Finding the biaxial strain in the (0001) plane at which SiSn (P3m1) reaches a target volume per atom

We want a volume per atom of 28.079 Å³ for SiSn (P3m1), within 0.080 Å³. The setting to change is the biaxial strain in the (0001) plane. All runs are GFN1-xTB calculations in tblite. We can only run the calculation at -1.5, 0, +1.5 and +3 %. No other settings are available.

At 0 %, the first run gives 26.965 Å³. The last run gives a value that is too low. The next setting follows from the fact that stretching a crystal usually gives it more volume. It is +3 %, and it gives 28.131 Å³. We have reached the target. The setting is +3 %, and the value is 28.131 Å³. By interpolation, the setting for exactly 28.079 Å³ is about +2.87 %.